### Volume per atom of AlInBi2 (P-4m2) as a function of share of Bi replaced by As

The share of Bi replaced by As at which the volume per atom of AlInBi2 (P-4m2) reaches 35.307 Å³, within 0.500 Å³, is sought by calculations with PBE in VASP. Only the settings 0, 12.5, 62.5, 87.5 and 100 % are available for runs.

The first run, at 0 %, gives 36.579 Å³. 62.5 % was chosen next and gave 29.908 Å³. It was selected because the first run, made at an extreme setting, gave a value that was too high, which leaves only the settings on one side. The last two runs, joined by a straight line, point to about 12 %. The nearest setting that can be used is 12.5 %, where 35.173 Å³ is found. This is within the tolerance, and the search ends after three runs.